The biaxial strain in the (0001) plane is to be found at which WMoTe2Se2 (P-6m2) has a volume per atom of 23.20 Å³, within 0.03 Å³. Calculations are done with rev-vdW-DF2 in VASP 6.6.1. The available settings are limited to -0.5, 0, +0.5 and +1 %.

The first run is made at +0.5 %. Result: 23.05 Å³. The value so far is too low. Since stretching a crystal usually gives it more volume, +1 % was run next. It gave 23.22 Å³. The target is reached within the tolerance, and the search is stopped. Interpolation between runs puts exactly 23.20 Å³ at about +0.941 %.